At which pressure does the density of Ni3Cu3Sn2 (R-3m) reach 10.27 g/cm³, within 0.09 g/cm³? Calculations with PBEsol in SIESTA 5.4.2 answer this. We can compute results at 0, 5, 10 and 20 GPa, and at no other setting.

At 0 GPa, the first run yields 9.45 g/cm³. The value so far is too low. It is known that pressure raises the density. The next run therefore used 10 GPa and gave 9.98 g/cm³.

A straight line through the last two runs reaches the target at about 15.5 GPa. The nearest available setting is 20 GPa. It gives 10.44 g/cm³. Between the neighbouring settings 10 GPa and 20 GPa, the result passes the target of 10.27 g/cm³. Neither result is within the tolerance. The closest value is 10.44 g/cm³, from 20 GPa. A straight line between the two points meets the target at about 16.3 GPa.